The task is to find the biaxial strain in the (001) plane at which the volume per atom of Ac2ZnSn (Heusler) reaches 32.19 Å³, within 0.02 Å³. Calculations with r2SCAN in the unnamed code answer it. Settings are fixed in advance. They are -1, -0.5, 0, +0.5 and +1 %, and runs are possible at these only.

A first calculation at 0 % gives 32.40 Å³. The value so far is too high. It is known that stretching a crystal usually gives it more volume. The next setting is therefore -1 %. It gives 32.20 Å³. This lies within the tolerance. The search took two runs.